**Solution sheet: bulk modulus of crystals of space group R3m**

Goal: a bulk modulus of 266.1 GPa, within 9.0 GPa. Candidates: 10 crystals of space group R3m. Method: PET-MAD-S 1.6 in UPET, one candidate per run.

We already have the volume per atom of each candidate from earlier calculations. They are listed below.

| candidate | volume per atom (Å³) |
|---|---|
| GeSn5C4 | 18.05 |
| CaScGaN2 | 14.05 |
| In2CS | 20.90 |
| GaIn3Sb3P | 30.91 |
| AlGa3TlP5 | 21.66 |
| HfNb4C2N3 | 11.28 |
| Si6GeSn3 | 24.54 |
| CsRbSI3Br3 | 37.47 |
| ZnSnBi2 | 34.61 |
| TiMoCN | 10.02 |

We choose by volume per atom. For crystals of space group R3m, a larger volume per atom has mostly gone with a lower bulk modulus.

1. We begin with ZnSnBi2 and get 36.5 GPa.
2. That is too low. So a crystal with a smaller volume per atom is next: HfNb4C2N3, with 11.28 Å³. It gives 268.1 GPa.

So this is the crystal we wanted. It meets 266.1 GPa.